Among 10 crystals that contain tin, we look for one with a maximum zone-centre phonon frequency without LO shift of 939 cm⁻¹ within 30 cm⁻¹. PBEsol calculations in the unnamed code handle one candidate after the other. Earlier calculations give the mean nearest-neighbour distance of each candidate, listed below.

| candidate | structure | mean nearest-neighbour distance (Å) |
|---|---|---|
| SiGeSn2O8 | Cmm2 | 1.873 |
| Sc2GeSnO7 | Cm | 1.878 |
| GaAuPd2Sn | P3m1 | 2.603 |
| NiCuPd4Sn2 | Pmmm | 2.684 |
| MgZnSn | half-Heusler | 2.754 |
| AgPdSn | I4/mmm | 2.716 |
| SiGeSn2O8 | Cmmm | 1.864 |
| Si3Ge4Sn | R3m | 2.421 |
| InPd4Sn2Sb | I4/mmm | 2.712 |
| HfSnO4 | F-43m | 1.927 |

The search draws on a trend from earlier results: crystals that contain tin with a larger mean nearest-neighbour distance mostly have a lower maximum zone-centre phonon frequency without LO shift.

1. The first candidate is MgZnSn, with a maximum zone-centre phonon frequency without LO shift of 200 cm⁻¹.
2. Too low, so we choose Sc2GeSnO7, whose mean nearest-neighbour distance is smaller at 1.878 Å. Its result is 933 cm⁻¹.

This crystal reaches the target of 939 cm⁻¹ within the tolerance, and the search stops.